The goal here is to find, among 14 crystals of space group R-3m, a crystal with a transverse speed of sound of 6.18 km/s, within 0.20 km/s. Each candidate is calculated separately with MACE-MPA-0+D3(BJ) in MACE 0.3.16.

We already have the mean atomic mass for all candidates, as listed below.

\begin{tabular}{lr}
\hline
candidate & mean atomic mass (u) \\
\hline
Pb4BiSb3O14 & 74 \\
Cs2MgS2O6 & 41 \\
KYS2 & 48 \\
Y3Sc4N7 & 39 \\
KSbS2 & 56 \\
CaZn3O4 & 38 \\
LiInS2 & 46 \\
Sc4AlN5 & 28 \\
Cu3AgO2 & 55 \\
CaHgO2 & 68 \\
YSc2In2N5 & 48 \\
NaTlSe2 & 96 \\
NaN3 & 16 \\
Zn2AlGa3O8 & 35 \\
\hline
\end{tabular}

Earlier results for crystals of space group R-3m show that those with a higher mean atomic mass mostly have a lower transverse speed of sound. We use this to guide the choice of the next candidate. The first candidate is Cs2MgS2O6, with a transverse speed of sound of 2.38 km/s. The value falls short of the target, so we go to a lower mean atomic mass. For Sc4AlN5 (mean atomic mass 28 u), the result is 6.14 km/s. Since this is close enough to 6.18 km/s, we have found the crystal and stop here after two runs.